The target is a mean nearest-neighbour distance of 2.48 Å within 0.02 Å. Candidates are 9 crystals that contain iridium, calculated successively with MACE-MPA-0 in MACE.

The table gives the known mean atomic mass of every candidate.

| candidate | mean atomic mass (u) |
|---|---|
| Co3Ir (P-6m2) | 92.3 |
| Zr4Cu3Ir (P4/mmm) | 93.5 |
| Co2IrSi6 (Immm) | 53.2 |
| CeIr3B2 (P6/mmm) | 123.1 |
| NiIrSi (half-Heusler) | 93.0 |
| IrRu5 (R32) | 116.3 |
| PtIr (R-3m) | 193.7 |
| Pt2RhIrO8 (Immm) | 67.8 |
| NaSr3IrO6 (R-3c) | 52.2 |

For crystals that contain iridium, earlier results link a higher mean atomic mass mostly to a larger mean nearest-neighbour distance. This guides the selection.

The calculation begins with Pt2RhIrO8 and yields 2.00 Å.

This is too low, so a crystal with a higher mean atomic mass follows: IrRu5 (116.3 u), giving 2.67 Å.

The linear estimate is a mean atomic mass of about 102.5 u. Zr4Cu3Ir, whose mean atomic mass is 93.5 u, comes nearest and gives 2.84 Å.

The result of Zr4Cu3Ir moved away from the target, against the rule of thumb, so the mean atomic mass is not all that counts. The search continues. Since the value lies above the target, we turn to Co3Ir, whose mean atomic mass is lower at 92.3 u. It gives 2.49 Å.

This crystal fulfils the requirement, and the search is complete after four runs.